## Which of the crystals of three elements reaches the wanted elastic constant C13

Which of 9 crystals of three elements has an elastic constant C13 of 52 GPa, within 3 GPa? The elastic constant C13 is calculated with PET-OMAD-S in UPET, one candidate at a time.

The mean nearest-neighbour distance of each candidate is known from earlier calculations:

| candidate | structure | mean nearest-neighbour distance (Å) |
|---|---|---|
| Zn3HgSe4 | P3m1 | 2.46 |
| V2SiC | P4/mmm | 2.25 |
| AlBO3 | R-3c | 1.49 |
| BaRu2As2 | I4/mmm | 2.62 |
| TaMoC2 | P-3m1 | 2.21 |
| KAu3Se2 | P-3m1 | 2.64 |
| InAlN2 | R3m | 1.95 |
| Ba2HgH6 | I4/mmm | 2.23 |
| TlCu2S2 | I4/mmm | 2.51 |

Among crystals of three elements, a larger mean nearest-neighbour distance mostly goes with a lower elastic constant C13, according to earlier results. The search uses this as a guide.

1. First comes KAu3Se2, with an elastic constant C13 of 12 GPa.
2. The result is below the target. A crystal with a smaller mean nearest-neighbour distance is next, Zn3HgSe4 at 2.46 Å, and it gives 36 GPa.
3. Joining the last two results by a straight line suggests a mean nearest-neighbour distance of about 2.34 Å. V2SiC, at 2.25 Å, is the nearest remaining candidate and gives 89 GPa.

No match was found. Judging by the results so far and the rule behind the search, the mean nearest-neighbour distance of the wanted crystal should lie between 2.25 Å and 2.46 Å. No candidate left to try has a mean nearest-neighbour distance in that interval. The closest was Zn3HgSe4, at 36 GPa.